At which biaxial strain in the (100) plane does the minimum direct gap of Mg3Cd2O5 (I4/mmm) come to 2.01 eV, within 0.02 eV? Calculations with PBE in FLEUR MaX-R8.1 answer this. The calculations use crystal structures relaxed beforehand with another method, PBEsol. Only the settings -1.2, 0, +1.2 and +2.4 % are available for this search.

A first run at 0 % returns 2.19 eV.

Too high so far. Since one run cannot show the direction, the search tries +2.4 % next, which gives 1.83 eV.

A straight line through the two latest results meets the target near +1.2 %. The closest available setting is +1.2 %, which gives 2.02 eV.

This result is close enough to 2.01 eV, and the search ends after three runs.